## Matching a target Young's modulus across crystals that contain barium

Among 10 crystals that contain barium, we look for a Young's modulus of 157 GPa, within 7 GPa. One candidate at a time, PET-MAD-S 1.6 calculations in UPET give the Young's modulus. We start from the mean nearest-neighbour distance of each candidate, which earlier calculations provide. These values appear in the table below.

<table>
<tr><th>candidate</th><th>mean nearest-neighbour distance (Å)</th></tr>
<tr><td>BaCu2AsP (I4mm)</td><td>2.56</td></tr>
<tr><td>BaMgCl2F2 (Cm)</td><td>2.26</td></tr>
<tr><td>Ba2TiMoO6 (P4/mmm)</td><td>2.16</td></tr>
<tr><td>Ba4H3Cl4F (I-42m)</td><td>2.84</td></tr>
<tr><td>BaSrI2F2 (R-3m)</td><td>2.97</td></tr>
<tr><td>BaLaAg4 (F-43m)</td><td>3.11</td></tr>
<tr><td>BaSrMgWO6 (F-43m)</td><td>2.12</td></tr>
<tr><td>BaSrIn6 (Fm-3m)</td><td>3.47</td></tr>
<tr><td>Ba2ZrO4 (I4/mmm)</td><td>2.25</td></tr>
<tr><td>BaAsF (Cmcm)</td><td>2.60</td></tr>
</table>

Among crystals that contain barium, a larger mean nearest-neighbour distance mostly goes with a lower Young's modulus, according to earlier results. This guides which candidate we try.

We begin with BaSrMgWO6 and obtain a Young's modulus of 216 GPa. This is too high, so we move to a crystal with a larger mean nearest-neighbour distance: BaCu2AsP, with 2.56 Å. It gives 77 GPa. From the last two points, a straight line gave about 2.31 Å for the mean nearest-neighbour distance at the target. BaMgCl2F2, with 2.26 Å, was nearest among those left and gave 38 GPa. For BaMgCl2F2, the value goes the wrong way, which shows that the mean nearest-neighbour distance is not all that counts. Since the value is too low, we try Ba2TiMoO6, which has a smaller mean nearest-neighbour distance (2.16 Å). It gives 259 GPa. Fitting a straight line to the last two results gives about 2.21 Å for the mean nearest-neighbour distance. The closest candidate left is Ba2ZrO4 (2.25 Å), which yields 157 GPa. The search therefore ends with this crystal as the one we are looking for.